The target is a defect formation energy of 3.6 eV, with a tolerance of 0.4 eV. There are 14 lanthanum vacancies to choose from. We calculate them one at a time, with PBEsol in the unnamed plane-wave code. Before we start, let us look at what is known. Earlier calculations provide the outward shift of the neighbours of each candidate. The table lists them.

```
candidate	crystal structure	defect	mean outward shift of neighbours (Å)
LaIr3B2	P6/mmm	La vacancy, cell of 35 atoms	0.0
LaNi5	P6/mmm	La vacancy, cell of 35 atoms	-0.1
RbLaS2	R-3m	La vacancy, cell of 27 atoms	0.3
La3YO6	P3m1	La vacancy (site 1 of 3), cell of 39 atoms	0.4
La2Ti2O7	Fd-3m	La vacancy, cell of 43 atoms	-0.1
LaAl2Ge2	P-3m1	La vacancy, −1.5% biaxial strain in the (0001) plane, cell of 44 atoms	-0.1
LaScO3	Pnma	La vacancy, cell of 39 atoms	0.3
Ca3La3Pb2	R-3m	La vacancy, cell of 31 atoms	-0.1
KLaZnH6	P3m1	La vacancy, cell of 53 atoms	0.3
LiLa2FeO6	R-3	La vacancy, cell of 39 atoms	0.1
LaRu2As2	I4/mmm	La vacancy, cell of 24 atoms	0.0
LaIr3Ge2	P6/mmm	La vacancy, cell of 35 atoms	0.0
Th3LaZn2	Fmm2	La vacancy, cell of 23 atoms	0.0
LaScPd6	P4/mmm	La vacancy, cell of 31 atoms	-0.1
```

Earlier results for lanthanum vacancies show a trend. Those with a larger outward shift of the neighbours mostly have a higher defect formation energy. We use this to guide our choice.

1. We start with the La vacancy in LaAl2Ge2. The calculation gives 2.9 eV.
2. This result is too low. So we pick a crystal with a larger outward shift of the neighbours. We choose the La vacancy in LaRu2As2, whose outward shift of the neighbours is 0.0 Å. It gives 3.6 eV.

So this crystal matches the target of 3.6 eV. We can stop the search now.